# Work function among films that contain tin

The question considered here is which of 15 films that contain tin has a work function of 6.71 eV, within 0.04 eV. The work function is calculated for one candidate at a time with PBEsol in VASP 6.6.1. The mean nearest-neighbour distance of each candidate, known from earlier calculations, is listed in the table below.

<table>
<tr><th>candidate</th><th>crystal structure</th><th>film</th><th>mean nearest-neighbour distance (Å)</th></tr>
<tr><td>ZnSnAs2(110)</td><td>I-42d</td><td>6.2 Å</td><td>2.48</td></tr>
<tr><td>LiMgPtSn(110)</td><td>F-43m</td><td>6.8 Å</td><td>2.70</td></tr>
<tr><td>Al3Ni5Sn2(110)</td><td>–</td><td>10 Å, Sn at the surface</td><td>2.46</td></tr>
<tr><td>Ni3Sn(100)</td><td>Pmmn</td><td>8.4 Å</td><td>2.52</td></tr>
<tr><td>TaSnS2(11-20)</td><td>P6_3/mmc</td><td>4.9 Å</td><td>2.49</td></tr>
<tr><td>InAgSn(11-20)</td><td>P3m1</td><td>6.9 Å</td><td>2.79</td></tr>
<tr><td>Ge4SnC(11-20)</td><td>P3m1</td><td>3.9 Å</td><td>2.23</td></tr>
<tr><td>ZnSnSb2(001)</td><td>P-4m2</td><td>18.8 Å</td><td>2.87</td></tr>
<tr><td>AuSn2(001)</td><td>I4/mmm</td><td>12.9 Å</td><td>2.97</td></tr>
<tr><td>IrSn4(001)</td><td>Ccce</td><td>9.5 Å</td><td>2.64</td></tr>
<tr><td>NaSnSb(10-10)</td><td>P6_3mc</td><td>7.5 Å</td><td>2.99</td></tr>
<tr><td>Ni3Sn2Bi2(001)</td><td>C2/m</td><td>10.4 Å</td><td>2.58</td></tr>
<tr><td>ZrSnO4(001)</td><td>I4_1/amd</td><td>6.9 Å</td><td>2.02</td></tr>
<tr><td>Ni3Sn4(001)</td><td>C2/m</td><td>10.0 Å</td><td>2.54</td></tr>
<tr><td>SnPb2Te2Se(10-10)</td><td>P-3m1</td><td>3.8 Å</td><td>2.90</td></tr>
</table>

For films that contain tin, previous results indicate that the work function is mostly smaller where the mean nearest-neighbour distance is larger. The choice of the next candidate is based on this trend.

Starting with Ni3Sn4(001), one obtains a work function of 4.37 eV.

As the result falls short of the target, the next candidate should have a smaller mean nearest-neighbour distance. ZrSnO4(001), with 2.02 Å, gives 6.73 eV.

This crystal therefore meets the requirement, and the search ends.